The search determines the thickness of a film with (11-20) faces at which the minimum direct gap of MgO (wurtzite) reaches 3.393 eV to within 0.020 eV, using r2SCAN calculations in the unnamed plane-wave code. The computed data cover only the settings 5, 6.6, 8.3 and 9.9 Å.

The search starts at 9.9 Å, with 3.791 eV. A value above the target at the outermost setting leaves settings on one side only. The next, 6.6 Å, yields 3.711 eV. Going further in the same direction, the run at 5 Å gives 3.384 eV. As this lies within the tolerance, no further runs are needed. The search took three runs.